**Finding the pressure at which InCu4Bi (P-6m2) reaches a target density**

At which pressure the density of InCu4Bi (P-6m2) comes to 10.507 g/cm³, within 0.060 g/cm³, is settled here by calculations with r2SCAN in VASP 6.6.1. Only the settings 0, 4, 8 and 12 GPa were available for the runs.

Starting at 0 GPa, the calculation gives 9.598 g/cm³. It is known that pressure raises the density. With the present value too low, the next run therefore uses 8 GPa, which yields 10.384 g/cm³.

The direction was right but the step too small, so the run continues further at 12 GPa, which yields 10.692 g/cm³. Neither of the adjacent settings 8 GPa and 12 GPa meets the tolerance, although the target of 10.507 g/cm³ lies between their results. The closest result belongs to 8 GPa, with 10.384 g/cm³. A linear estimate between the two puts the crossing at roughly 9.6 GPa.